Searching crystals that contain molybdenum for a given longitudinal speed of sound

Problem: from 16 crystals that contain molybdenum, find a crystal with a longitudinal speed of sound of 5.3 km/s (tolerance 0.1 km/s). The longitudinal speed of sound is computed with MACE-MPA-0 in MACE for one candidate at a time. Earlier calculations have already determined the mean nearest-neighbour distance of each candidate. These values are listed here.

```
candidate           mean nearest-neighbour distance (Å)
NbMo (Cmme)                                       2.730
FeMoSi2 (P2_1)                                    2.341
AlCoMo2 (F-43m)                                   2.626
CrMo2N3 (R-3)                                     2.097
TiNbMo2 (Imm2)                                    2.715
Ti2Mo2CN (Pm)                                     2.088
FeMo4Se8 (F-43m)                                  2.449
NbMoC (P4/nmm)                                    2.109
Zr3MoSi2 (Fmm2)                                   2.699
HfTiMo2CN3 (P3m1)                                 2.175
TaRuWMo (F-43m)                                   2.743
Nb2Mo4N3 (C2/m)                                   2.102
Ga2Fe3Mo3 (R-3m)                                  2.535
FeCo2Mo3B3 (Amm2)                                 2.222
Zr3Ru2MoSi3 (Amm2)                                2.586
Al7Rh3WMo (P312)                                  2.633
```

For crystals that contain molybdenum, earlier results suggest that a larger mean nearest-neighbour distance usually comes with a lower longitudinal speed of sound, so the choice follows that trend. For FeMoSi2, chosen first, the result is 6.6 km/s. The result is above the target. The next candidate should have a larger mean nearest-neighbour distance, and Zr3MoSi2 (mean nearest-neighbour distance 2.699 Å) gives 6.0 km/s. The value is too high. Moving to a larger mean nearest-neighbour distance, we calculate TaRuWMo, whose mean nearest-neighbour distance is 2.743 Å, and obtain 5.3 km/s. With a result this close to 5.3 km/s, this crystal is the one looked for, and the search is complete.